We search 14 crystals of space group Pmn2_1 that contain oxygen for one with a bulk modulus of 62.34 GPa to within 4.00 GPa, running PBEsol calculations in the unnamed plane-wave code one candidate at a time. Earlier work has given us the formation energy for all candidates, shown in the following table.

| candidate | formation energy (eV/atom) |
|---|---|
| TiWO5 | -2.5052 |
| CaSO4 | -2.2800 |
| NbCrO4 | -2.2682 |
| HfSnO4 | -2.6227 |
| HgSO4 | -1.1043 |
| CdSO4 | -1.4426 |
| VWO4 | -2.0981 |
| CaMgO2 | -2.7611 |
| MgZnO2 | -2.0388 |
| VSnO4 | -1.9562 |
| YSc3O6 | -3.4733 |
| NbVO4 | -2.4632 |
| Bi2IBrO2 | -1.0770 |
| Li2CdGeO4 | -1.8084 |

In earlier results for crystals of space group Pmn2_1 that contain oxygen, formation energy and bulk modulus mostly move in opposite directions: a higher formation energy tends to mean a lower bulk modulus. The first candidate is Bi2IBrO2, with a bulk modulus of 33.73 GPa. Since the result is below the target, we pick a crystal with a lower formation energy, namely CdSO4 (-1.4426 eV/atom). It gives 60.38 GPa. This is close enough, so the search ends with this crystal after two runs.